**Finding the biaxial strain in the (001) plane that gives BaPb (Cmcm) the wanted mean nearest-neighbour distance**

Here the target is a mean nearest-neighbour distance of 3.3511 Å for BaPb (Cmcm), within 0.0020 Å, and the quantity we vary is the biaxial strain in the (001) plane. Calculations are done with PBEsol in VASP. Keep in mind that calculations are available only at -1.6, -0.8, 0, +0.8 and +1.6 %, so the answer has to be one of these settings.

A first run at 0 % gives 3.3757 Å.

So far the result is too high. Recall that stretching a crystal usually moves its atoms apart. Following that, we try −0.8 % next and obtain 3.3652 Å.

Drawing a straight line through the last two results, we expect the target at about −1.87 %. The nearest setting we can use is −1.6 %, and it gives 3.3510 Å.

The target is met within the tolerance, and the search is complete.